Finding the pressure that gives Zr2Ni (I4/mcm) a chosen volume per atom

Which pressure gives Zr2Ni (I4/mcm) a volume per atom of 17.195 Å³, within 0.030 Å³? We answer this with EAM calculations in LAMMPS 22 Jul 2025. We restrict the search to 0, 1.5, 3 and 4.5 GPa, since these are the only settings at which a run is possible.

A first calculation at 3 GPa gives 17.375 Å³. The last value is too high, and pressure lowers the volume per atom. So we step to 4.5 GPa, where the calculation returns 17.188 Å³.

The result matches 17.195 Å³ within the tolerance, which ends the search. An interpolation gives about 4.44 GPa as the setting for exactly 17.195 Å³.